**Finding the pressure that gives TiSi2O6 (C222) a chosen lattice parameter a**

We look for the pressure at which the lattice parameter a of TiSi2O6 (C222) reaches 5.11 Å within 0.01 Å, and answer this with PET-OMAD-S calculations in UPET. The available settings are 0, 3, 6 and 12 GPa, and no others.

We start at 0 GPa and obtain 5.16 Å. The value so far is too high. Since pressure usually shortens the lattice parameters, the next run moves to 3 GPa, which gives 5.11 Å. This lies within the tolerance of the target, so the search ends.